At which share of Sn replaced by Hf does SiSn3O8 (R-3) attain a density of 8.5 g/cm³, to within 0.1 g/cm³? This was determined from PBEsol calculations performed with SIESTA. Calculations are available only at the following settings: 0, 33.3, 66.7 and 100 %.

The first setting, 33.3 %, gives a value of 7.7 g/cm³. The result is too low. Because one run does not reveal the trend, a further calculation at 100 % was carried out, giving 9.3 g/cm³. Drawing a straight line through the two most recent runs gives an estimate of about 67 %. The nearest setting available is 66.7 %, which yields 8.5 g/cm³. With the target of 8.5 g/cm³ reproduced within the tolerance, the search is complete.